**Matching a set density within a group of crystals of space group R-3m that contain nitrogen**

This search covers 10 crystals of space group R-3m that contain nitrogen. The goal is a density of 4.98 g/cm³, within 0.30 g/cm³. Candidates are calculated one at a time with r2SCAN+SOC in the unnamed plane-wave code.

The following table gives the known mean atomic mass of every candidate.

| candidate | mean atomic mass (u) |
|---|---|
| W3N2 | 115.9 |
| Mg2InN | 44.4 |
| InCu2N | 64.0 |
| ZrHfN2 | 74.4 |
| YHfN2 | 73.9 |
| Hf3N2 | 112.7 |
| LaHfN2 | 86.4 |
| Zn2InN | 64.9 |
| InCd2N | 88.4 |
| HfTiN2 | 63.6 |

We know something about crystals of space group R-3m that contain nitrogen from earlier results. Their mean atomic mass and density mostly rise together. So a candidate with a higher mean atomic mass likely has a higher density.

The first calculation is for W3N2. It gives 16.97 g/cm³. Too high. We move to a lower mean atomic mass and choose Mg2InN (44.4 u). The result is 4.35 g/cm³. This is too low. So we pick a crystal with a higher mean atomic mass: HfTiN2, with 63.6 u. It gives 9.96 g/cm³. Look at the range of mean atomic mass that the search points to. It runs from 44.4 u to 63.6 u. This range follows from the results so far and from the rule that guided the search. None of the remaining candidates lies in it. Of all crystals tried in the three runs, Mg2InN came nearest, at 4.35 g/cm³. So the search ends without finding the wanted crystal.